Our question: which of 9 crystals that contain aluminium has a band gap of 4.81 eV, within 0.20 eV? We calculate the band gap for one candidate at a time, with PBEsol in Quantum ESPRESSO. From earlier calculations, we have the following values of mean nearest-neighbour distance.

| candidate | structure | mean nearest-neighbour distance (Å) |
|---|---|---|
| Ta2AlCu | Pmmm | 2.75 |
| Al2GaInAs2P2 | Cm | 2.43 |
| Al2Ni2Cu | I4/mmm | 2.44 |
| YAlN2 | P-4m2 | 2.03 |
| LiAl5O8 | Pmna | 1.83 |
| SrLiAlF6 | P312 | 1.91 |
| AlAuO3 | C2/c | 1.94 |
| TiAl2Mo3C2 | P3m1 | 2.26 |
| Sc2AlRu | P4/mmm | 2.82 |

For crystals that contain aluminium, past results show a trend. When the mean nearest-neighbour distance is larger, the band gap is mostly smaller. We let this guide the search.

Our first calculation is for Al2Ni2Cu. It gives 0.00 eV.

To bring the value up, the next candidate has a smaller mean nearest-neighbour distance: LiAl5O8 (1.83 Å). The result is 4.92 eV.

This crystal meets the target, 4.81 eV, and we stop after two runs.